I used rSCAN in GPAW to find which of 9 crystals that contain phosphorus reaches a band gap of 1.157 eV. The tolerance was 0.030 eV, and each run covered one candidate. Before these calculations, the structures were relaxed with r2SCAN.

The mean atomic mass is already known for each candidate. Here it is:

| candidate | structure | mean atomic mass (u) |
|---|---|---|
| Ga2In4As3P3 | P1 | 76 |
| Al2GaP2N | P3m1 | 33 |
| Ga4Sb2AsP | Cm | 79 |
| In5As3P2 | C2 | 86 |
| Al6As5P | Pm | 47 |
| Ga2In4As5P | Cm | 84 |
| Sc3Al3Ga2P8 | Cmm2 | 38 |
| AlGa3SbP3 | Pmm2 | 56 |
| In4SbP3 | P-43m | 84 |

Earlier results for crystals that contain phosphorus show that those with a higher mean atomic mass mostly have a smaller band gap. I used that to choose among the candidates. The first candidate is Ga4Sb2AsP. Its band gap comes out as 0.000 eV. That is too low. So the next candidate has a lower mean atomic mass: Sc3Al3Ga2P8, at 38 u. It gives 1.147 eV. So this is the crystal that meets 1.157 eV.